Which of the crystals that contain silicon has the wanted band gap

Which of 11 crystals that contain silicon has a band gap of 4.024 eV, within 0.200 eV? The band gap is calculated for one candidate at a time with PBE in GPAW. Before these calculations, each structure had been relaxed with PBEsol.

The mean atomic mass of each candidate is already known and listed below.

```
candidate,mean atomic mass (u)
SiPbO4 (I-4),50
Si5Ge4Sn3C4 (Pm),52
CoNi3Si8 (Cmmm),38
HfSiGeO6 (P1),42
HfSiO4 (C2),45
CdCu2SiSe4 (Pmn2_1),73
Si3GeO8 (C2/m),24
Si3Ge2Sn (P3m1),58
Co2Ni2SiGe3 (Pm),60
HfSiSnC (P3m1),84
HfSiO4 (I-4m2),45
```

Among crystals that contain silicon, those with a higher mean atomic mass mostly have a smaller band gap. The search uses this as a guide.

The first candidate is Si3Ge2Sn. Its band gap comes out at 0.000 eV. This is too low. A crystal with a lower mean atomic mass is next: Si3GeO8, with 24 u. It gives 3.900 eV. This crystal is the one sought. The search ends.